Using UPET with PET-MAD-S 1.6, we change the strain along [010] under uniaxial stress for TiCoSi (Pnma) until its transverse strain lies within 0.1 % of -0.5 %. Runs can be done only at -3, -1.5, +1.5 and +3 %.

Starting point: -1.5 %, giving 0.5 %. So far the result is too high, and a crystal that is stretched in one direction usually shrinks across it. The search therefore moves to +1.5 % and obtains -0.5 %. The result is close enough to -0.5 %, and the search ends here.